Matching a target heat capacity at 300 K within crystals that contain copper

The aim is to find, among 14 crystals that contain copper, a crystal whose heat capacity at 300 K is within 0.10 J/(K·mol of atoms) of 23.73 J/(K·mol of atoms). Each candidate is calculated in turn with PBEsol in Quantum ESPRESSO 7.5. Earlier calculations give the following values of mean nearest-neighbour distance for the candidates.

```
candidate    structure  mean nearest-neighbour distance (Å)
GaCuSe2          I-42d                               2.3918
Al2Cu           I4/mcm                               2.5081
AlCu3            Fm-3m                               2.4938
YCu2Pb         Heusler                               2.8771
CuBr          wurtzite                               2.4116
ScGa2Cu3O6        C2/m                               1.8823
NiCu2             Immm                               2.4758
Al3Cu           I4/mmm                               2.7506
Cu2IBr           P-4m2                               2.4718
ScCu2Si2        I4/mmm                               2.4164
TiInCu2        Heusler                               2.6641
AlCu3       Cu3Au type                               2.5671
HfAlCu2        Heusler                               2.6549
BeCu         CsCl type                               2.3042
```

The choice uses the trend found earlier for crystals that contain copper: a larger mean nearest-neighbour distance mostly comes with a higher heat capacity at 300 K.

1. The search begins with CuBr, with a heat capacity at 300 K of 24.34 J/(K·mol of atoms).
2. This is too high, so a crystal with a smaller mean nearest-neighbour distance follows: BeCu (2.3042 Å), which gives 21.05 J/(K·mol of atoms).
3. From the last two results, a straight line suggests a mean nearest-neighbour distance of about 2.3917 Å. GaCuSe2, with 2.3918 Å, is nearest among the rest and gives 23.73 J/(K·mol of atoms).

The search therefore ends here, with this crystal as the one sought.